# Finding the biaxial strain in the (110) plane at which C (Ia-3) reaches a target band gap

Target: a band gap of 2.47 eV for C (Ia-3), within 0.01 eV. Setting to vary: biaxial strain in the (110) plane. Each value is calculated with r2SCAN in VASP. The available settings are -2.4, -1.2, 0, +1.2 and +2.4 %. No other values can be run.

The search begins at 0 %, where the value is 2.68 eV.

This is too high. One run does not show which way to go. So a second run is made at -2.4 %. It gives 2.47 eV.

That is close enough to 2.47 eV. We stop here.